Task: tune the pressure until TiNbIr2O8 (Cmmm) has a volume per atom of 11.05 Å³, within 0.03 Å³. All runs are PBE in VASP. The available settings are limited to 0, 4, 8 and 12 GPa, and the answer must be sought among these.

First run at 0 GPa: 11.22 Å³. The value so far is too high. Since pressure lowers the volume per atom, the next run uses 4 GPa, which gives 11.04 Å³. That is within the tolerance, so the search stops here after two runs. If we interpolate between the runs, the exact value of 11.05 Å³ falls at about 3.78 GPa.